Tuning the isotopically pure lattice thermal conductivity at 300 K of LiBeP (P4/nmm) by strain along [001] under uniaxial stress

Sought: the strain along [001] under uniaxial stress at which LiBeP (P4/nmm) has an isotopically pure lattice thermal conductivity at 300 K of 10.6 W/(m K), within 0.1 W/(m K). Calculated with PBEsol in Quantum ESPRESSO. The settings open to calculation are -0.75, 0, +0.75 and +1.5 %, and no others.

The search starts at 0 %, with a result of 10.1 W/(m K). Too low. With one run the direction is unknown, so a second run is made at -0.75 %: 10.6 W/(m K). The result is within the tolerance, and the search stops.